The question for ScAlInN3 (P3m1) is at which biaxial strain in the (0001) plane its static permittivity reaches 35.0, within 0.2. We answer it with PBEsol calculations in VASP 6.6.1. The available settings are -1, -0.5, 0, +0.5 and +1 %, and any answer must come from this list.

Our first calculation was done at 0 %. It gives 33.8. The result falls short of the target, but one run alone cannot show which way to move. We therefore ran -0.5 %, which gives 32.7.

Drawing a straight line through the last two results puts the target at roughly +0.55 %. The next run was therefore at +0.5 %, the nearest available setting, and gives 35.0. That result falls inside the tolerance, and the search ends after three runs.